### Mg3B5C (Amm2): reaching a target in-plane stress by varying the biaxial strain in the (010) plane

The in-plane stress of Mg3B5C (Amm2) depends on the biaxial strain in the (010) plane. We look for the biaxial strain in the (010) plane that gives 8.4 GPa, within 1.0 GPa. For this we run PBE calculations in GPAW. Only a fixed set of settings is available. These are -2.4, -1.2, +1.2 and +2.4 %.

We start at +1.2 %. The result is 4.5 GPa. Our value is too low. It is known that more stretching needs more tensile stress. This points to +2.4 % as the next setting. With +2.4 %, the value is 8.6 GPa. This value is close enough to the target. No further runs are needed. To hit exactly 8.4 GPa, the setting would be about +2.34 %. This follows from interpolation between the runs.